Control of the density of Sc12MnCoTe4 (P-62m) through the pressure

The aim was a density of 5.50 g/cm³ for Sc12MnCoTe4 (P-62m), within 0.02 g/cm³, by varying the pressure. Calculations used PBEsol in Quantum ESPRESSO. Only 0, 2, 4, 6 and 8 GPa are available as settings for the runs.

A first calculation at 0 GPa yields 5.15 g/cm³.
The current result is too low. Because pressure raises the density, the search moved to 2 GPa, which gave 5.27 g/cm³.
From a straight line through the last two results, the target lies at about 5.8 GPa. At 6 GPa, the closest setting, the value is 5.50 g/cm³.
This is within the tolerance, and the search ends.